Using Quantum ESPRESSO 7.5 and PBE, we search for the pressure at which CuAg3Br2Cl2 (R-3m) reaches a change in volume per atom of −5.8 % within 0.3 %. Calculations are available only at the following settings: 1, 2, 3 and 4 GPa.

A first calculation at 2 GPa returns −4.2 %. Because the result is too high and one run gives no direction, we add a run at 4 GPa, which yields −7.4 %. Next, a straight line through the two latest points suggests about 3.0 GPa. The nearest available choice, 3 GPa, yields −5.7 %. Here the result meets the target within the tolerance, and the search is complete after three runs.